## Finding the right strain along [110] under uniaxial stress for a chosen product of resistivity and mean free path in ZrAg (P4/nmm)

The aim is to find the strain along [110] under uniaxial stress that gives ZrAg (P4/nmm) a product of resistivity and mean free path of 12.88 ×10⁻¹⁶ Ω m², within 0.03 ×10⁻¹⁶ Ω m². This is worked out with a series of calculations using PBEsol in the unnamed code. The possible settings are 0, +1.2, +2.4 and +3.6 %. Runs at other values are not an option.

The search opens at 0 %, with a result of 12.57 ×10⁻¹⁶ Ω m².

The opening run sat at one end of the range of settings, and its value was too low. With only one direction left to explore, we move to +1.2 %, which produces 12.81 ×10⁻¹⁶ Ω m².

That was a step the right way, but not a big enough one. At +2.4 %, further along, the result is 12.89 ×10⁻¹⁶ Ω m².

This is close enough to the target of 12.88 ×10⁻¹⁶ Ω m², and the search stops.

Between the runs, an interpolation puts the exact value of 12.88 ×10⁻¹⁶ Ω m² at about +2.25 %.